Suppose we want the volume per atom of MgAg (CsCl type) to be 17.886 Å³, within 0.030 Å³. At which biaxial strain in the (110) plane does this happen? We find out through calculations with PBEsol, run in VASP. Only 0, +0.8, +1.6 and +2.4 % are available as settings for the runs, and any answer must be chosen from among them.

We begin with a first run at +2.4 %, which gives 18.245 Å³. With a value that is too high, we can use what physics tells us to pick the next setting. In this case stretching a crystal usually gives it more volume, which points toward +0.8 %, and that setting gives 17.882 Å³. The result lies within the tolerance, which means the search is finished. Reaching 17.886 Å³ took two runs.